The aim was to find which of 10 films with (11-20) faces has an ionisation energy of 5.07 eV, within 0.07 eV. Candidates were calculated one after another using r2SCAN in the unnamed plane-wave code. Structural relaxation was carried out earlier with a separate method, PBEsol.

The table below lists the band gap of each candidate, taken from earlier calculations.

| candidate | crystal structure | film | band gap (eV) |
|---|---|---|---|
| ScZnAlO4(11-20) | R3m | 4.8 Å | 3.4 |
| GaIn2Sb3(11-20) | P3m1 | 6.8 Å | 0.3 |
| Al2GaInP4(11-20) | R3m | 7.9 Å | 1.7 |
| In2AgAuO4(11-20) | P-6m2 | 4.9 Å | 0.3 |
| CaCdGeP2(11-20) | P6_3mc | 4.0 Å | 0.7 |
| ZnGeO3(11-20) | R-3 | 10.0 Å | 2.4 |
| Pb3TeSeS(11-20) | P3m1 | 4.3 Å | 1.8 |
| Ga3SbAsP(11-20) | P3m1 | 8.1 Å | 1.1 |
| HfSiC2(11-20) | – | 10 Å, Hf at the surface | 1.0 |
| ZnS(11-20) | P6_3mc | 5.7 Å | 3.2 |

Among films with (11-20) faces, a larger band gap mostly goes with a higher ionisation energy, according to earlier results. We use this to guide the search. We started with Al2GaInP4(11-20), which gave 5.81 eV. To lower the result, the next candidate needed a smaller band gap. HfSiC2(11-20), with 1.0 eV, gave 3.79 eV. A linear estimate based on the last two results points to a band gap of about 1.4 eV. The next candidate was therefore Ga3SbAsP(11-20), at 1.1 eV, which gave 5.08 eV. It is therefore the crystal that was looked for. The search required three runs.